We look for the pressure at which the birefringence of MgAlGaSe4 (I-4) reaches 0.044 within 0.002, and answer this with PBEsol calculations in the unnamed code. Only the settings 0, 1, 2 and 4 GPa are open to calculation.

The search begins at 4 GPa, where the result is 0.028.

A first result below the target at the outermost setting leaves only one direction open. The search therefore turns to 2 GPa and finds 0.044.

This lies within the tolerance of the target, so the search ends.